Calculations with r2SCAN+D3(BJ) in the unnamed plane-wave code are used to find, among 12 crystals that contain oxygen, one with a refractive index of 2.042 within 0.020. Each calculation treats a single candidate.

For each candidate, the table below gives the band gap obtained in previous calculations.

```json
[
  {"candidate": "Sr2SiGeO6 (Fm-3m)", "band gap (eV)": 2.226},
  {"candidate": "ThGeO4 (I4_1/amd)", "band gap (eV)": 4.726},
  {"candidate": "BeO (P4_2/mnm)", "band gap (eV)": 8.185},
  {"candidate": "ScAuO2 (R-3m)", "band gap (eV)": 2.201},
  {"candidate": "BaO (NiAs type)", "band gap (eV)": 2.906},
  {"candidate": "NaNbO3 (R-3)", "band gap (eV)": 4.587},
  {"candidate": "ThSiO4 (I4_1/amd)", "band gap (eV)": 5.641},
  {"candidate": "Ba2LaTaO6 (C2/m)", "band gap (eV)": 4.143},
  {"candidate": "BSbO4 (I4_1/amd)", "band gap (eV)": 2.511},
  {"candidate": "Li2O (antifluorite)", "band gap (eV)": 5.831},
  {"candidate": "KLiTa2O6 (Fm-3m)", "band gap (eV)": 2.752},
  {"candidate": "MgAs2O6 (C2/m)", "band gap (eV)": 3.293}
]
```

In earlier results for crystals that contain oxygen, the band gap and the refractive index mostly move in opposite directions, a larger band gap corresponding to a lower refractive index. This trend directs the search.

ThSiO4 is calculated first and gives 1.873. Since the value is too low, the search moves to a smaller band gap and takes NaNbO3 (4.587 eV), which yields 1.942. A straight line through the two latest results reaches the target at a band gap near 3.059 eV. With 2.906 eV, BaO is the nearest remaining candidate and gives 2.049. Since this crystal matches the target of 2.042, the search concludes with it.